Search over biaxial strain in the (0001) plane for the minimum direct gap of AlInP2 (P3m1)

Task: find the biaxial strain in the (0001) plane at which the minimum direct gap of AlInP2 (P3m1) reaches 1.18 eV, within 0.01 eV. Calculations with PBE in GPAW 26.7.0. Runs are available only at -4.5, -3, -1.5 and 0 %.

Run 1, at 0 %: 1.47 eV. Result of the first run is above the target. That run already sat at the limit of the range, so the search can only move one way. -3 % gives 1.36 eV. Right direction, not far enough. Next at -4.5 %: 1.19 eV. This is within the tolerance around the target of 1.18 eV, so the search ends here after three runs.